# Searching over pressure for a target lattice parameter c in Ge2Sn4Te3Se3 (P2/m)

The task is to find the pressure at which Ge2Sn4Te3Se3 (P2/m) has a lattice parameter c of 10.61 Å. A result within 0.01 Å counts. We use PET-OMat-S in UPET. Runs are possible at 0, 1, 2 and 4 GPa, and at no other setting.

We start at 0 GPa. The result is 10.67 Å.
So far the value is too high. Since pressure usually shortens the lattice parameters, the search moves to 1 GPa. That run gives 10.61 Å.
This is within the tolerance, and the search ends. In total we made two runs.